We searched 10 crystals that contain oxygen for a band gap of 5.85 eV within 0.30 eV, calculating one candidate at a time with HSE06 in the unnamed plane-wave code. The geometries come from an earlier r2SCAN relaxation. Each candidate with its known mean atomic mass:

<table>
<tr><th>candidate</th><th>structure</th><th>mean atomic mass (u)</th></tr>
<tr><td>SiO2</td><td>C222_1</td><td>20.03</td></tr>
<tr><td>HfNb3O8</td><td>R-3m</td><td>48.77</td></tr>
<tr><td>LiIO3</td><td>P6_3</td><td>36.37</td></tr>
<tr><td>NaIO3</td><td>P6_3</td><td>39.58</td></tr>
<tr><td>KIO3</td><td>P6_3</td><td>42.80</td></tr>
<tr><td>Lu3NbO7</td><td>Cmcm</td><td>66.35</td></tr>
<tr><td>Cu2O</td><td>Pn-3m</td><td>47.70</td></tr>
<tr><td>Ba3InO</td><td>Pm-3m</td><td>108.56</td></tr>
<tr><td>CaSO4</td><td>Cmcm</td><td>22.69</td></tr>
<tr><td>Y3O</td><td>P6_322</td><td>70.68</td></tr>
</table>

For crystals that contain oxygen, earlier results mostly pair a higher mean atomic mass with a smaller band gap, and this guides the search.

1. We start with CaSO4, which gives 8.09 eV.
2. Above the target, hence KIO3 next, whose mean atomic mass of 42.80 u is higher. Result: 5.92 eV.

The target, 5.85 eV, is met within tolerance, so the search ends with this crystal after two runs.